### Screening crystals of space group Cm that contain carbon for a target value of shear modulus

The task is to find one of 14 crystals of space group Cm that contain carbon whose shear modulus is 55 GPa, within 6 GPa. The shear modulus is obtained from calculations with PET-MAD-S 1.6 in UPET 0.3.1, made for a single candidate at a time.

Earlier calculations provide the formation energy for every candidate, as collected below.

```
candidate    formation energy (eV/atom)
Si4Ge4SnC                         0.202
Ta2Nb2CN3                        -1.078
HfSi3Ge2C2                        0.036
Si4Ge5Sn2C                        0.241
TaSi3Ge3C                         0.355
Nb2V2CN3                         -1.053
Ge3Sn5C2                          0.560
Ti4TaW3C4                        -0.571
Ag3TeC3S2N3                       0.242
HfTi5CN5                         -1.846
TaW3C2N2                         -0.486
Ge2SnC3                           0.529
Ti3VC2N2                         -1.405
Si4GeC5                          -0.203
```

Earlier results for crystals of space group Cm that contain carbon show that those with a higher formation energy mostly have a lower shear modulus. This guides the choice among the candidates.

A first calculation, for Ta2Nb2CN3, gives 131 GPa. To bring the result down, a crystal with a higher formation energy is chosen, namely HfSi3Ge2C2 at 0.036 eV/atom, and it yields 72 GPa. On a linear estimate from the last two results, the target corresponds to a formation energy of roughly 0.357 eV/atom. The closest remaining candidate is TaSi3Ge3C, at 0.355 eV/atom, which yields 25 GPa. Taking the last two results as lying on a straight line, one expects the target near a formation energy of 0.151 eV/atom. We therefore calculate Si4Ge4SnC, whose formation energy of 0.202 eV/atom is the closest left, and obtain 55 GPa. This is the crystal that was sought, and the search ends here.